**Matching a wanted minimum direct gap among crystals that contain zinc**

There are 12 crystals that contain zinc to choose from. We want one with a minimum direct gap of 1.3 eV, give or take 0.1 eV. Each candidate is calculated in turn with PBEsol+U in VASP. The atom positions and cell shapes come from an earlier relaxation with r2SCAN. We already know the mean atomic mass of all candidates. Here it is.

| candidate | mean atomic mass (u) |
|---|---|
| ZnCdSe2 (Pmn2_1) | 84 |
| ZnIn4P4S (R3m) | 68 |
| MgSc4ZnSe8 (F-43m) | 64 |
| ZnO (R3m) | 41 |
| CdZnS2 (Pmn2_1) | 60 |
| Zn2CdSe2S (P3m1) | 72 |
| Li2ZnSnS4 (Pc) | 41 |
| ZnSnO2 (Pm) | 54 |
| MgZnSeS (P3m1) | 50 |
| ZnCdTe2 (Pmn2_1) | 108 |
| ZnCdSe2 (Pmc2_1) | 84 |
| ZnS (R3m) | 49 |

A rule of thumb guides the next pick. In earlier results for crystals that contain zinc, those with a higher mean atomic mass mostly have a smaller minimum direct gap. ZnCdSe2 (Pmn2_1) comes first. It gives 0.8 eV. That is too low. So the next crystal should have a lower mean atomic mass. We pick ZnIn4P4S, with 68 u. It gives 0.5 eV. The rule of thumb fails for ZnIn4P4S. Its result lies further off. Clearly the mean atomic mass is not the only factor, so the search goes on. To bring the value up, we need a lower mean atomic mass. ZnO has 41 u and gives 1.3 eV. The result is within the tolerance of the target value. This crystal is the answer.